This search aimed to find, among 13 crystals with the Heusler structure that contain antimony, one whose density of states near the Fermi level came within 0.010 states/eV per atom of 1.119 states/eV per atom. Each candidate was calculated in turn with PBEsol using Quantum ESPRESSO 7.5.

Before the search, the volume per atom of every candidate was available from earlier work, and these values were tabulated as follows.

| candidate | volume per atom (Å³) |
|---|---|
| Li2CuSb | 15.15 |
| NaAg2Sb | 19.99 |
| InNi2Sb | 15.63 |
| MgNi2Sb | 14.18 |
| MnPt2Sb | 16.47 |
| ZrNi2Sb | 15.16 |
| NaAu2Sb | 19.76 |
| HfNi2Sb | 15.01 |
| MnNi2Sb | 13.29 |
| MnPd2Sb | 16.14 |
| TiNi2Sb | 13.83 |
| FeNi2Sb | 12.99 |
| ScNi2Sb | 14.69 |

For crystals with the Heusler structure that contain antimony, a larger volume per atom had mostly coincided with a lower density of states near the Fermi level in earlier results, so candidates were selected with this in mind. First, NaAu2Sb was calculated, with a result of 0.318 states/eV per atom. To bring the value up, the search moved to a smaller volume per atom: FeNi2Sb, with 12.99 Å³, gave 1.123 states/eV per atom. It was thus the crystal the search had aimed at, and no further candidates were examined.